Dependence of the lattice parameter c of Ta3Al3C5 (P6_3/mmc) on the pressure

At which pressure does the lattice parameter c of Ta3Al3C5 (P6_3/mmc) come to 26.80 Å, within 0.04 Å? I answered this with calculations using MACE-MPA-0 in MACE. Only 0, 5, 10, 15 and 20 GPa can be used as settings.

A first run at 15 GPa results in 26.59 Å.

The value so far is too low. Since pressure usually shortens the lattice parameters, I moved to 10 GPa, which gave 26.79 Å. The value is within the tolerance, so the search was complete after two runs.